In this search, the setting that changes is the biaxial strain in the (001) plane, and the goal is a strain normal to the plane of -1.172 % for Ga2O3 (C2/m), within 0.100 %. All runs use PET-OMat-S in UPET. It helps to keep in mind that the calculations cover just -2.4, -1.2, +1.2 and +2.4 %, and nothing beyond these settings.

The first run, at -1.2 %, gives 0.736 %. With the current result too high, physics offers a clear hint: a crystal that is stretched in a plane usually gets thinner across it. Following that hint, the search moves to +2.4 %, which gives -1.198 %. With this, the target of -1.172 % is met within the tolerance, and no further runs are needed. If we interpolate between the runs, the setting for exactly -1.172 % comes out at about +2.35 %.